Our question: which of 11 crystals that contain ruthenium has a density of states near the Fermi level of 1.33 states/eV per atom, within 0.04 states/eV per atom? We calculate the density of states near the Fermi level for one candidate at a time, with LDA in GPAW 26.7.0. To guide the choice, we use the mean atomic mass. It is known for all candidates, as listed below.

```
candidate,mean atomic mass (u)
Pd3Ru (Cu3Au type),105.08
Zn2PdRu (Pmm2),84.56
RuSi2 (fluorite),52.41
RuW (P4/mmm),142.45
TiAgRhRu (F-43m),89.93
Co4Ru3 (C2/m),76.99
Al4CuRu (R-3m),45.42
Ru3WN4 (P-3m1),67.88
La2AlRuO6 (P4/mmm),50.19
TiTaAlRu (P4mm),89.22
RuMo (CsCl type),98.51
```

For crystals that contain ruthenium, past results show a trend. When the mean atomic mass is higher, the density of states near the Fermi level is mostly higher as well. We let this guide the search. First up: Al4CuRu. We get a density of states near the Fermi level of 0.37 states/eV per atom. With the result below the target, the search moved to RuMo, whose mean atomic mass is higher at 98.51 u, and obtained 2.10 states/eV per atom. From a straight line through the last two results, we expect the target near a mean atomic mass of 74.88 u. Among those left, Co4Ru3 is nearest, with 76.99 u. There we get 1.34 states/eV per atom. So this is the crystal that matches the target of 1.33 states/eV per atom. The search ends.